**Crystals that contain calcium with a given band gap**

The search seeks, among 8 crystals that contain calcium, one with a band gap of 1.467 eV to within 0.100 eV, calculating each candidate in turn with PBE+D3 in SIESTA 5.4.2. All structures are those obtained by prior relaxation with PBE.

For each candidate the mean atomic mass is known beforehand:

```
candidate      structure  mean atomic mass (u)
CaLaAlO4            I4mm                    39
Ca2PbO4             Pbam                    50
CaGa4O7             C2/c                    36
Ca2As             I4/mmm                    52
Na2Ca6BiSbO12        R-3                    37
Ca2Bi             I4/mmm                    96
BaCaLuAsO6      P4_2/mmc                    52
Ca2Sb             I4/mmm                    67
```

In earlier results for crystals that contain calcium, those with a higher mean atomic mass mostly showed a smaller band gap. Candidates are chosen with this in mind. Calculation begins with Ca2Sb, whose band gap is 0.000 eV. Since the value is too low, Ca2PbO4 follows, with its lower mean atomic mass of 50 u. The result is 1.472 eV. This meets the target of 1.467 eV within the tolerance, so the crystal is the one looked for.